The in-plane stress of NbCoRuMo (Pmmm) is to be brought to 1.72 GPa, within 0.20 GPa, by choosing the biaxial strain in the (100) plane. Calculations use PET-OMat-S in UPET 0.3.1. Only the settings -1, -0.5, +0.5 and +1 % are available for calculation.

The search starts at −1 %, which gives −2.13 GPa.

The search has so far given a value that is too low. We used the fact that more stretching needs more tensile stress to choose the next setting. That setting is −0.5 %. The result is −1.11 GPa.

Drawing a straight line through the last two runs gives about +0.89 %. At +1 %, the nearest available setting, the result is 2.19 GPa.

The results at −0.5 % and +1 % bracket the target. A run at +0.5 %, between them, gives 1.09 GPa.

The search ends without a setting that meets the tolerance. The two neighbouring settings +0.5 % and +1 % bracket the target of 1.72 GPa. Their results both lie outside the tolerance. The closest result is 2.19 GPa, obtained with +1 %. Interpolating linearly between them gives about +0.79 %.

The table below summarizes the runs described above in their original sequence.

```
strain (%)  in-plane stress (GPa)
−1                          −2.13
−0.5                        −1.11
1                            2.19
0.5                          1.09
```